# Tuning the volume per atom of InAs (zinc blende) by strain along [111] under uniaxial stress

The question is: what strain along [111] under uniaxial stress brings the volume per atom of InAs (zinc blende) to 28.213 Å³, to within 0.020 Å³? The calculations use PBEsol in the unnamed code. Runs can be done at -1, 0, +1 and +2 %, and at no other setting.

Run 1 is at -1 % and gives 28.061 Å³. At this point the result is too low. It is known that stretching a crystal usually gives it more volume. Applying this, the next setting is 0 %, and the run gives 28.199 Å³. This is within the tolerance, so the search ends.